Goal of this workflow: a volume per atom of 22.39 Å³ (within 0.01 Å³) for Ag2GeS3 (Cmc2_1), reached by adjusting the strain along [010] under uniaxial stress. Each run is an HSE06 calculation in VASP 6.6.1. Only the following settings are available for runs: -3.6, -2.4, -1.2 and 0 %.

The first run, at 0 %, gives 22.62 Å³. The result so far is too high. Since stretching a crystal usually gives it more volume, the next run moves to -2.4 %, which gives 22.47 Å³. Drawing a straight line through the last two points puts the target near -3.7 %. We run at -3.6 %, the closest setting we can use, and get 22.39 Å³. This is within the tolerance of the target, so the search stops here.